Picking one of the films with (010) faces by its ionisation energy

We look for an ionisation energy of 5.1 eV, within 0.1 eV, among 11 films with (010) faces. Each candidate is calculated in turn with LDA in VASP. For each candidate, the band gap is already available from earlier work. The table lists them.

```
candidate         crystal structure    film  band gap (eV)
Ga3AlN4(010)                     Cm   4.7 Å          1.477
ZrTi3O8(010)                   Cmmm   9.8 Å          1.510
GaAlAs2(010)                     Cm   6.0 Å          0.824
ZrTiO4(010)                      Pc  14.8 Å          2.650
SrLiSb(010)                    Pnma   9.5 Å          1.024
ScInCu2O4(010)                 C2/m   8.1 Å          0.846
AlIn2Sb2As(010)                Imm2  19.8 Å          0.350
Zn3Hg2Te4Se(010)               Imm2   8.7 Å          0.812
YTaO4(010)                     P2/c   5.4 Å          4.695
Ge2Sb2Se5(010)                   Cm  11.2 Å          0.455
Bi3SbTe5Se(010)                  Cm   4.3 Å          0.969
```

Earlier results for films with (010) faces show that those with a larger band gap mostly have a higher ionisation energy. This guides the choice of the next candidate.

We start with GaAlAs2(010). Its ionisation energy comes out as 5.6 eV.

Since the value lies above the target, we take Ge2Sb2Se5(010), whose band gap is smaller at 0.455 eV. Its result is 4.7 eV.

From the last two results, a straight line meets the target at a band gap of roughly 0.619 eV. Among those left, Zn3Hg2Te4Se(010) is nearest with 0.812 eV, and its result is 5.1 eV.

That matches the target 5.1 eV within the tolerance, and the search ends after three runs.